I search 12 crystals that contain barium for a formation energy of −0.60 eV/atom, within 0.10 eV/atom. Each candidate gets its own r2SCAN calculation in GPAW. We already have the volume per atom for every candidate from earlier calculations. They are:

| candidate | structure | volume per atom (Å³) |
|---|---|---|
| BaSnB2O6 | R-3 | 12.93 |
| BaScGeF | P4/nmm | 25.56 |
| BaCd2As2 | P-3m1 | 27.76 |
| BaCl2 | Pnma | 29.66 |
| BaSrHfGeO6 | F-43m | 12.78 |
| BaTiS3 | P3m1 | 23.87 |
| BaSrHfTiO6 | F-43m | 13.34 |
| Ba2CuAuAs2 | P-6m2 | 26.74 |
| Ba2ZrSnO6 | Fm-3m | 14.45 |
| BaTiTe3 | P6_3/mmc | 32.64 |
| BaZrAl2O6 | I-42m | 10.84 |
| Ba2PtGe3 | P6/mmm | 41.43 |

The choice follows a trend from earlier results for crystals that contain barium: a larger volume per atom mostly comes with a higher formation energy.

My first calculation is for BaSrHfTiO6 and gives −3.50 eV/atom.

That is too low, so I take a crystal with a larger volume per atom next: BaTiTe3, whose volume per atom is 32.64 Å³. It gives −1.26 eV/atom.

A linear estimate places the target at a volume per atom near 38.33 Å³. Among the remaining crystals, Ba2PtGe3 with 41.43 Å³ is closest. It gives 0.03 eV/atom.

The search stops here. Going by the results and the rule that guides the search, the crystal we want has a volume per atom from 32.64 Å³ to 41.43 Å³. No remaining candidate falls there, and the nearest value I find is 0.03 eV/atom, for Ba2PtGe3.